The volume per atom of BaTiO3 (P6_3/mmc) was to be brought to 12.961 Å³, within 0.030 Å³, by choice of the biaxial strain in the (0001) plane. The runs used PBE in Quantum ESPRESSO. The set of settings was fixed in advance at -3, -2, -1 and 0 %, so runs could be made at these values only.

The run at 0 % came first and gave 13.545 Å³. The result up to this point was too high, and stretching a crystal usually gives it more volume. The search therefore went on with -1 %, which gave 13.346 Å³.

From the last two runs, a linear estimate pointed to about -2.9 %. At -3 %, the nearest setting available, the result was 12.957 Å³. This was within the tolerance, and the search ended after three runs.

All runs described above are listed below in the order in which they were made.

```
strain (%)  volume per atom (Å³)
0                         13.545
-1                        13.346
-3                        12.957
```